### Finding the biaxial strain in the (0001) plane that gives AlGa7N8 (P3m1) the density I want

The question is at which biaxial strain in the (0001) plane the density of AlGa7N8 (P3m1) reaches 5.967 g/cm³, within 0.020 g/cm³, and PBEsol calculations in VASP are used to find it. Runs are only possible at -2, -1, 0, +1 and +2 %, so the answer has to come from one of those settings.

A first calculation at -1 % comes out at 5.875 g/cm³. The value so far is too low, and since stretching a crystal usually lowers its density, the next setting to try is -2 %, which gives 5.966 g/cm³. That falls within the tolerance, so no further runs are needed.